**Ba2ZrPbO6 (P4/mmm): minimum direct gap against biaxial strain in the (001) plane**

We look for the biaxial strain in the (001) plane at which Ba2ZrPbO6 (P4/mmm) has a minimum direct gap of 2.40 eV. A deviation of up to 0.01 eV is accepted. Each run is an HSE06@PBE calculation with GPAW. The geometries come from an earlier relaxation with PBEsol. Runs are only possible at -1.2, 0, +1.2 and +2.4 %.

At +1.2 %, the first calculation gives 2.26 eV. Too low so far. We do not yet know which way to move, so we test +2.4 %. This gives 2.19 eV.

A straight line through the last two runs reaches the target at about -1.2 %. The nearest available setting is -1.2 %, which gives 2.39 eV. Result: -1.2 % gives 2.39 eV, which meets the target.